At what pressure would the volume per atom of BaSnO3 (R-3) reach 15.297 Å³, within 0.100 Å³? Calculations with PBEsol in VASP 6.6.1 were used to find out. Only a fixed set of settings was available for the simulations: 0, 5, 10, 15 and 20 GPa.

At 10 GPa, the starting point, the result was 14.594 Å³. The value so far was too low. Since pressure lowers the volume per atom, the next run used 0 GPa, which gave 16.015 Å³.

A straight line through the last two runs reached the target at about 5.1 GPa. The nearest available setting was 5 GPa, which gave 15.266 Å³. This matched 15.297 Å³ closely enough, and the search was complete.